For ZnHgSeS (Pmm2), we look for the biaxial strain in the (001) plane that brings the volume per atom to 24.49 Å³, within 0.06 Å³. Each run uses Stillinger-Weber in LAMMPS. The runs are limited to -3, -1.5, 0, +1.5 and +3 %, and nothing in between.

Our first try is at -3 %, and it comes out at 23.31 Å³. Right now we are too low. Here the physics helps: stretching a crystal usually gives it more volume. That points us to 0 %, which gives 23.93 Å³.

A straight line through the last two runs hits the target at about +2.7 %. The nearest setting we can use is +3 %, and it gives 24.52 Å³. Close enough: the result sits within the tolerance, so the search ends here.